## Looking through crystals of space group I4/mmm for the target Debye temperature

Goal: find which of 11 crystals of space group I4/mmm has a Debye temperature of 292.24 K, within 10.00 K. We calculate the Debye temperature one candidate at a time with PBEsol in the unnamed plane-wave code.

Below, the table gives each candidate with its mean nearest-neighbour distance from earlier calculations.

```
candidate    mean nearest-neighbour distance (Å)
FeCo4Ni4                                  2.4430
AlCu8                                     2.5224
V7Cu                                      2.5165
Ba2Ca3As2O2                               2.6789
CuPd3                                     2.6801
Th2BiN2                                   2.5908
Sr3Al2O6                                  2.0288
KAgO                                      2.2441
Al2Ni5Pt                                  2.5331
VCo2Si2                                   2.2960
V3Cu2                                     2.5017
```

The choice follows a trend from earlier results: in crystals of space group I4/mmm, the mean nearest-neighbour distance and Debye temperature mostly move in opposite directions, so a larger mean nearest-neighbour distance points to a lower Debye temperature.

1. VCo2Si2 goes first, with a Debye temperature of 528.06 K.
2. We need a lower value and turn to Ba2Ca3As2O2, with a larger mean nearest-neighbour distance of 2.6789 Å. It returns 294.68 K.

That settles it. This crystal is the one sought, found after two runs.